## A search among films that contain gallium for a given band gap

Using r2SCAN in the unnamed plane-wave code, we calculate the band gap of 15 films that contain gallium one by one until one reaches 2.93 eV within 0.08 eV.

Each candidate already has a calculated mean nearest-neighbour distance, shown in the table.

```
candidate          crystal structure                    film  mean nearest-neighbour distance (Å)
AlGaIn3Sb5(11-20)                R3m                   9.0 Å                                2.737
Ga2HgSe2(010)                      –  9 Å, Se at the surface                                2.569
HfGaNi(10-10)                  P-62m                  11.8 Å                                2.530
GaN(110)                 zinc blende                   9.5 Å                                1.902
Ga3Sb2N(100)                   I-4m2                   3.9 Å                                2.251
GaInP2(110)                   Pmn2_1                  10.7 Å                                2.403
Ga2O3(100)                      Pbcn                  11.0 Å                                1.906
Sr2GaSbO6(100)                  I4/m                   8.3 Å                                2.016
AlGa2InSb4(11-20)                R3m                   4.4 Å                                2.635
AlGa4As5(11-20)                  R3m                   4.0 Å                                2.387
Ga2SbAs(11-20)                     –  8 Å, As at the surface                                2.489
ScAl2GaP4(110)                P4/mmm                   5.2 Å                                2.450
ThGaSi(100)                    I-4m2                   6.2 Å                                2.649
Ti2GaPt2Sb(110)                I-42d                   6.4 Å                                2.547
GaAlSb2(110)                   I-42d                   4.3 Å                                2.608
```

Among films that contain gallium, a larger mean nearest-neighbour distance mostly goes with a smaller band gap, according to earlier results. The search uses this to pick the next candidate.

1. The first candidate is AlGa2InSb4(11-20), and its band gap comes out as 1.38 eV.
2. The result falls short of the target. We therefore pick Ga3Sb2N(100), whose mean nearest-neighbour distance is smaller at 2.251 Å, and obtain 0.00 eV.
3. The rule of thumb fails for Ga3Sb2N(100), whose result moves away from the target, showing that the mean nearest-neighbour distance does not settle everything. The search proceeds. Since the value lies below the target, we choose a smaller mean nearest-neighbour distance and calculate Ga2O3(100) (1.906 Å), which gives 2.94 eV.

That matches the target of 2.93 eV, and the search stops after three runs.